Which of the crystals of space group P3m1 that contain phosphorus has the wanted elastic constant C33?

The question here is which of 11 crystals of space group P3m1 that contain phosphorus reaches an elastic constant C33 of 221.5 GPa, give or take 10.0 GPa. We calculated the elastic constant C33 one candidate at a time, using PBEsol in VASP.

From earlier calculations we already know the mean nearest-neighbour distance for every candidate. These values are shown here:

| candidate | mean nearest-neighbour distance (Å) |
|---|---|
| AlIn5As3P3 | 2.54 |
| GaInBP3 | 2.20 |
| Al6Sb3As2P | 2.51 |
| Al4Ga2As5P | 2.43 |
| AlBSbP | 2.15 |
| Ga3SbAsP | 2.43 |
| Al2GaPN2 | 1.99 |
| ZnSiAsP | 2.28 |
| TiTaMoP3 | 2.47 |
| Ca2PCl | 2.78 |
| TaWMoP3 | 2.46 |

Among crystals of space group P3m1 that contain phosphorus, earlier results show that a lower elastic constant C33 is mostly found where the mean nearest-neighbour distance is larger. This guided our choice.

The first candidate is ZnSiAsP, and its elastic constant C33 comes out as 159.8 GPa.

This is too low, so next we tried a crystal with a smaller mean nearest-neighbour distance: AlBSbP, whose mean nearest-neighbour distance is 2.15 Å. It gives 224.1 GPa.

So this is the crystal we were looking for.